Using r2SCAN in the unnamed plane-wave code, we calculate the substitution energy of 10 point defects in crystals that contain silicon one by one until we find a substitution energy of 4.287 eV within 0.200 eV.

From earlier calculations we have the following values of change in volume per atom for the candidates.

| candidate | crystal structure | defect | change in volume (%) |
|---|---|---|---|
| Fe6Si | R-3m | Ru-doped, cell of 28 atoms | 1.170 |
| TiMoSi | Ima2 | Al-doped, cell of 24 atoms | 0.874 |
| TaSi5C6 | P3m1 | N-doped, cell of 48 atoms | -0.402 |
| Si4Ge | R-3m | B-doped, cell of 40 atoms | -2.189 |
| Si5Sn3 | R3m | In-doped, cell of 32 atoms | -0.071 |
| YRu2Si2 | I4/mmm | Ce-doped, cell of 25 atoms | 0.413 |
| Si6GeC5 | Pmm2 | Ga-doped, cell of 48 atoms | 0.936 |
| Ti6AlSiC4 | P-6m2 | O-doped, cell of 48 atoms | -0.488 |
| HfSiN2O | P2_1 | Ga-doped, cell of 30 atoms | 2.419 |
| ZrTi3Si4 | Pm | Ag-doped, cell of 32 atoms | 0.999 |

In earlier work on point defects in crystals that contain silicon, crystals with a larger change in volume per atom mostly had a higher substitution energy. We rely on this trend, within point defects in crystals that contain silicon, to pick the next candidate.

The first candidate is Ga-doped Si6GeC5, and its substitution energy comes out as 0.323 eV. As the value falls short of the target, the next candidate is chosen with a larger change in volume per atom. This is Ga-doped HfSiN2O (2.419 %), which yields 4.327 eV. The search ends here, since this is the crystal we wanted.